The volume per atom of ZnCd3Se2S2 (Pm) as a function of biaxial strain in the (001) plane

The task is to find the biaxial strain in the (001) plane at which ZnCd3Se2S2 (Pm) has a volume per atom of 25.01 Å³, to within 0.07 Å³. The calculations use PBEsol in VASP. Only the settings -2.4, -1.2, 0, +1.2 and +2.4 % are available for runs.

At -2.4 %, the first calculation yields 24.30 Å³. It is known that stretching a crystal usually gives it more volume. The value so far is too low, so the next run uses -1.2 %, with a result of 24.64 Å³. From the last two runs, a linear estimate gives roughly +0.1 %. The nearest setting is 0 %, with a result of 24.98 Å³. This meets the target of 25.01 Å³ within the tolerance, and the search stops.